# Selection of a crystal by Debye temperature from crystals that contain silver

The question is which of 14 crystals that contain silver has a Debye temperature of 239.18 K, within 6.00 K. The Debye temperature is calculated with PET-OMat-S in UPET, one candidate at a time. The volume per atom of each candidate is known from earlier calculations and is listed in the following table.

| candidate | volume per atom (Å³) |
|---|---|
| Al2NiAg (Heusler) | 14.119 |
| CoCu3Ag (I4mm) | 12.866 |
| CaAg3Pt2 (P6/mmm) | 19.933 |
| CuAgIrRu (P4mm) | 14.561 |
| CdAg2SnTe3S (Cm) | 32.184 |
| CoCu2Ag (P3m1) | 13.228 |
| K4NaAgCl6 (Cmmm) | 29.287 |
| Co2AgPd (P2/m) | 13.898 |
| NiCu2Ag3Sn2 (Amm2) | 16.750 |
| AlAgTe2 (P-4m2) | 31.468 |
| Cu2AgRh (P3m1) | 13.989 |
| Nb2Cu3Ag (R-3m) | 14.968 |
| AlCoAg (P3m1) | 14.470 |
| TaCoAgRu (Pmmm) | 14.642 |

In earlier results for crystals that contain silver, the Debye temperature mostly falls as the volume per atom rises, and this relation guided which candidate came next. Starting with Nb2Cu3Ag, the calculation gives a Debye temperature of 329.06 K. The result lies above the target, and the search moves to a larger volume per atom. For CaAg3Pt2 (19.933 Å³) the calculation yields 243.24 K. Its result meets the target of 239.18 K within the tolerance, which identifies it as the crystal sought.